The question here is at which strain along [010] under uniaxial stress the band gap of Li5PS4Cl2 (Amm2) reaches 2.844 eV, within 0.010 eV, and calculations with r2SCAN in Quantum ESPRESSO are used to answer it. All structures had first been relaxed with PBEsol, and the present calculations were carried out on these relaxed structures. At our disposal are runs at the settings -4.5, -3, -1.5 and 0 % and at no others, and it is within this set that the answer has to be found.

The search opens with a run at -1.5 %, which gives 2.939 eV. This is too high, and since a single run does not show which way to go, a second run is made at -4.5 %. It gives 2.802 eV.

The last two runs, joined by a straight line, suggest that the target is reached at about -3.6 %. We therefore take -3 %, the nearest setting, and obtain 2.871 eV. With -4.5 % and -3 % adjacent among the available settings and their results lying on opposite sides of 2.844 eV, no setting remains that could satisfy the tolerance. The nearest result, 2.871 eV, comes from -3 %. A linear estimate between the two suggests that the target would be met at about -3.6 %.